Share of Si replaced by Ge and the Debye temperature of Si (diamond)

Calculations with PET-OMat-S in UPET are used to find the share of Si replaced by Ge at which Si (diamond) attains a Debye temperature of 566.1 K, to within 10.0 K. Calculations are available only at the settings 0, 12.5, 62.5, 87.5 and 100 %.

A first calculation at 87.5 % yields 352.7 K. This value is too low, and a single run does not show which direction to take, so a second run is made at 62.5 %. It gives 407.9 K. The last step did not go far enough, so 12.5 % follows, with a result of 560.1 K. The target of 566.1 K is thereby met within the tolerance, and the search ends after three runs.